Selecting one of the crystals that contain tin by its Young's modulus

Among 12 crystals that contain tin, we look for one with a Young's modulus of 59 GPa within 5 GPa. The Young's modulus is calculated for one candidate at a time with PET-OMAD-S in UPET. Earlier calculations provide the volume per atom for every candidate. The following table collects these values.

```
candidate              volume per atom (Å³)
LaYSn6 (Fm-3m)                         25.9
ZnSnSeC (I2_12_12_1)                   19.1
Li4Au2SnPb (R3m)                       17.3
Cs2CdSnCl6 (P4/mmm)                    30.8
Zn3Pt4Sn3 (P2/m)                       18.1
AuSn2 (fluorite)                       24.8
Na2MgSnSe4 (C2/m)                      23.2
Pt3SnS4 (Pmmm)                         20.2
Si4Ge3SnC2 (Imm2)                      17.2
LuPd2Sn (Heusler)                      18.1
LuHgSn (half-Heusler)                  26.0
LuRu2Sn (Heusler)                      16.8
```

We rely on a trend found in earlier results for crystals that contain tin. A larger volume per atom there mostly comes with a lower Young's modulus. This trend informs which candidate to try.

Starting with Si4Ge3SnC2, the result is 136 GPa. This result is too high, so the next candidate should have a larger volume per atom. It is Na2MgSnSe4, with a volume per atom of 23.2 Å³, and gives 58 GPa. The crystal therefore meets the target. No further candidates were examined.